We are given 11 crystals with the rock-salt structure and wish to find one whose minimum direct gap lies within 0.20 eV of 4.81 eV. The minimum direct gap is computed for a single candidate at a time, with WC in FLEUR. All geometries were taken from earlier relaxations with r2SCAN.

The known mean atomic masses of the candidates are these.

| candidate | mean atomic mass (u) |
|---|---|
| BaO | 76.7 |
| RbCl | 60.5 |
| KCl | 37.3 |
| PbS | 119.6 |
| GaN | 41.9 |
| PbSe | 143.1 |
| NaF | 21.0 |
| CsF | 76.0 |
| LiBr | 43.4 |
| LiCl | 21.2 |
| PbTe | 167.4 |

Among crystals with the rock-salt structure, a higher mean atomic mass has mostly gone with a smaller minimum direct gap in earlier results, and this guides which candidate to try. Take PbSe first. Its calculated minimum direct gap is 0.27 eV. Since the value is too low, we choose LiBr, with a lower mean atomic mass of 43.4 u, and obtain 4.80 eV. The answer is LiBr, which gives 4.80 eV. This took two runs.